### Which biaxial strain in the (001) plane gives the target band gap in Ba2ZrTiO6 (P4/mmm)

The question is what biaxial strain in the (001) plane brings the band gap of Ba2ZrTiO6 (P4/mmm) to 2.247 eV, give or take 0.005 eV. It is settled by PBE calculations in GPAW 26.7.0. No setting other than -0.75, 0, +0.75 and +1.5 % can be run.

Starting at 0 %, the value comes out at 2.225 eV. Too low. The direction is not yet known, so a second run is made at +1.5 %. It gives 2.145 eV. A straight line through the two latest points meets the target at roughly −0.41 %. Next is −0.75 %, the nearest available, giving 2.247 eV. That meets the target of 2.247 eV within the tolerance, so no further runs are needed.